**Screening of crystals with the rock-salt structure for effective electron mass**

Calculations with PBE in VASP are used to search 10 crystals with the rock-salt structure for an effective electron mass of 0.41 mₑ, within 0.01 mₑ. One candidate is calculated at a time. The table below lists the band gap of each candidate, as known from earlier calculations.

```
candidate  band gap (eV)
MgSe               1.754
RbBr               4.185
NaH                3.764
AgI                0.722
MgTe               0.421
CaTe               1.559
PbTe               0.830
SrO                3.283
NaCl               5.001
SrTe               1.768
```

For crystals with the rock-salt structure, earlier results indicate that the effective electron mass is mostly larger where the band gap is larger. This trend is used to select the next candidate.

The search begins with PbTe. Its effective electron mass is calculated as 0.14 mₑ.

The result lies below the target, so NaCl is taken next because of its larger band gap of 5.001 eV. It gives 0.40 mₑ.

This crystal matches the target of 0.41 mₑ within the tolerance. The search ends after two runs.